Which biaxial strain in the (10-10) plane gives PtRu9 (P-6m2) the mean nearest-neighbour distance we want?

The task is to find the biaxial strain in the (10-10) plane at which PtRu9 (P-6m2) has a mean nearest-neighbour distance of 2.5994 Å, within 0.0010 Å. I use PBEsol in the unnamed code for the calculations. You can choose among -1.5, -1, -0.5 and 0 %, since these are the settings at which runs can be done.

My first run, at −0.5 %, gives 2.6090 Å. The value so far is too high. Since stretching a crystal usually moves its atoms apart, I know which side to search on, and I try −1 % next. It gives 2.5999 Å. This is within the tolerance of the target, so I stop here after two runs.